The task was to set the biaxial strain in the (001) plane so that WMoS4 (Pm) had a minimum direct gap of 2.038 eV, within 0.004 eV. Calculations with HSE06@PBE in GPAW answered it. The crystal structures had been relaxed with PBE+D3(BJ) before these calculations. We could run the calculations at -1, -0.5, 0, +0.5 and +1 % and at no other settings.

The first run was at 0 %. It gave 2.093 eV. This was too high. With one run only, the direction was unknown. A run at +0.5 % gave 2.114 eV.

From the last two runs, a straight line gave about -1.31 %. We took -1 %, the closest available. It gave 2.035 eV. That fell within the tolerance. No further run was needed.